One by one, 9 crystals that contain chlorine are calculated with BLYP in VASP 6.6.1, with the goal of finding a band gap of 5.2 eV within 0.1 eV. The structures used here had previously been relaxed with PBEsol. For every candidate, the mean atomic mass is known in advance and is given in the following table.

<table>
<tr><th>candidate</th><th>structure</th><th>mean atomic mass (u)</th></tr>
<tr><td>Na3LiCl4</td><td>Pm-3m</td><td>27.2</td></tr>
<tr><td>LiCl</td><td>rock salt</td><td>21.2</td></tr>
<tr><td>Li5BrCl4</td><td>R-3m</td><td>25.6</td></tr>
<tr><td>NaLi3Cl4</td><td>Pm-3m</td><td>23.2</td></tr>
<tr><td>NaLiCl2</td><td>P4/mmm</td><td>25.2</td></tr>
<tr><td>K5BrCl4</td><td>R-3m</td><td>41.7</td></tr>
<tr><td>Na5BrCl4</td><td>R-3m</td><td>33.7</td></tr>
<tr><td>Cs2Ag4IBrCl4</td><td>Pm</td><td>87.2</td></tr>
<tr><td>NaCl</td><td>rock salt</td><td>29.2</td></tr>
</table>

Earlier results for crystals that contain chlorine show that those with a higher mean atomic mass mostly have a smaller band gap. This trend guides the choice among the candidates.

We begin with NaLiCl2, for which the calculation gives 5.7 eV.

Since the value is too high, we move to a crystal with a higher mean atomic mass, namely Na5BrCl4 at 33.7 u. Its result is 4.3 eV.

This is too low, so a crystal with a lower mean atomic mass is chosen next: Na3LiCl4, with a mean atomic mass of 27.2 u. It gives 5.4 eV.

A straight line through the last two results puts the target at a mean atomic mass of about 28.4 u. Among the remaining candidates, NaCl comes nearest, at 29.2 u, and it gives 5.2 eV.

The search thus ends with this crystal, which matches the target of 5.2 eV within the tolerance. In total it took four runs.